Find the thickness of a film with (11-20) faces at which BaAlSi (P-6m2) has a mean nearest-neighbour distance of 2.7447 Å, within 0.0040 Å. The runs use r2SCAN in GPAW. The search is restricted to 4.3, 6.4, 8.6 and 10.7 Å, since no other settings can be run.

We begin at 6.4 Å and obtain 2.7690 Å. This is too high, and one run cannot show which way to go, so a second run is made at 10.7 Å. It gives 2.8174 Å. Wrong direction. Going to 4.3 Å, on the other side, gives 2.7457 Å. This lies within the tolerance, so the search ends after three runs.